The task is to find the pressure that brings the minimum direct gap of CaMgF4 (Cmc2_1) to 7.7 eV, within 0.1 eV. Each run is an RPBE calculation in Quantum ESPRESSO. These calculations use structures that were relaxed with PBE. Runs are available only at 0, 4, 8 and 16 GPa.

The first run, at 0 GPa, gives 7.1 eV. The search starts at the edge of the range of settings. That first value is already too low. So every remaining candidate lies on one side. Next comes 4 GPa. The result is 7.3 eV.

The last step went the right way but not far enough. So the next run is at 8 GPa, further on. It gives 7.4 eV. By a linear estimate, the target lies at about 20.0 GPa. The nearest setting available is 16 GPa, which yields 7.7 eV. That result is close enough to the target of 7.7 eV. The search stops here.